Among 12 crystals that contain gold, we seek one whose mean nearest-neighbour distance is 2.25 Å, within 0.03 Å. Calculations with r2SCAN in the unnamed code check the candidates one at a time.

We already know the mean atomic mass of all candidates. Here it is.

```
candidate,structure,mean atomic mass (u)
AuSi2P3,Imm2,57.68
Al2AgAuS4,I-4,60.88
KAu2,P6/mmm,144.35
InAu,P-3m1,155.89
InAu2BS4,I-4,80.98
Ti2CuAuSi4,P-4m2,58.57
InAuS2,I-42d,93.98
Na12CuAgAu2O8,Amm2,40.38
CdAu2SnTe4,I-42m,141.93
AgAu3,P-3m1,174.69
HfAu3,R-3m,192.35
InAu3,Pmmn,176.43
```

Earlier results for crystals that contain gold show a pattern. Those with a higher mean atomic mass mostly have a larger mean nearest-neighbour distance. This guides the choice of the next candidate.

For InAuS2, the first candidate, the mean nearest-neighbour distance is 2.50 Å.

To bring the value down, we need a lower mean atomic mass. AuSi2P3 has 57.68 u and gives 2.26 Å.

So the search has found its crystal. It took two runs.